**Tuning the density of Al2SbAs (R3m) by share of As replaced by P**

At which share of As replaced by P does Al2SbAs (R3m) reach a density of 3.733 g/cm³, within 0.020 g/cm³? We determine this by PET-OMat-S calculations with UPET. No settings other than 0, 33.3, 66.7 and 100 % can be used for a run.

We begin with 66.7 %, which yields 3.566 g/cm³.

This is too low, and one point alone does not tell us which way to move. The second run, at 100 %, gives 3.395 g/cm³.

Drawing a straight line through the last two results, we expect the target near 34 %. The closest setting we can use is 33.3 %. It gives 3.727 g/cm³.

This lies within the tolerance around the target of 3.733 g/cm³, so the search ends after three runs.